Selecting from crystals of space group I-4 by volume per atom

Target: a volume per atom of 21.708 Å³, within 0.400 Å³. Candidates: 8 crystals of space group I-4. Method: HSE06 in VASP 6.6.1, one candidate per run.

We already know the mean atomic mass of all candidates. The table shows it.

```json
[
  {"candidate": "MgHgPb2As4", "mean atomic mass (u)": 117.4},
  {"candidate": "ZnCdSn2Sb4", "mean atomic mass (u)": 112.8},
  {"candidate": "CdCu2GeS4", "mean atomic mass (u)": 55.0},
  {"candidate": "MgHgGe2As4", "mean atomic mass (u)": 83.7},
  {"candidate": "MgHgSn2As4", "mean atomic mass (u)": 95.3},
  {"candidate": "Al4SeC2S", "mean atomic mass (u)": 30.4},
  {"candidate": "CuAgHgSiSe4", "mean atomic mass (u)": 89.5},
  {"candidate": "Al2CuAgTe4", "mean atomic mass (u)": 92.0}
]
```

For crystals of space group I-4, mean atomic mass and volume per atom mostly rise together in earlier results. A higher mean atomic mass therefore suggests a larger volume per atom.

The search begins with ZnCdSn2Sb4, which gives 33.112 Å³.

This is too high, so a crystal with a lower mean atomic mass is next: CdCu2GeS4, with 55.0 u. It gives 20.187 Å³.

Since this is too low, a crystal with a higher mean atomic mass is taken next: MgHgGe2As4, with a mean atomic mass of 83.7 u, which gives 24.937 Å³.

The search ended without a match. The results so far and the search rule place the wanted mean atomic mass between 55.0 u and 83.7 u. No untried candidate falls in that range. The closest result was that of CdCu2GeS4, at 20.187 Å³.